This search determines the biaxial strain in the (001) plane that brings the strain normal to the plane of Ca2In (Pnma) to 0.53 %, within 0.10 %. Calculations use PET-OMAD-S and are performed in UPET. Runs are available only at the following settings: -2, -1, +1 and +2 %.

Run 1, at +1 %: −0.60 %.
The current result is too low. It is known that a crystal that is stretched in a plane usually gets thinner across it. Accordingly, −1 % is chosen next. Result: 0.52 %.
The result agrees with the target of 0.53 % within the tolerance. The search is complete after two runs.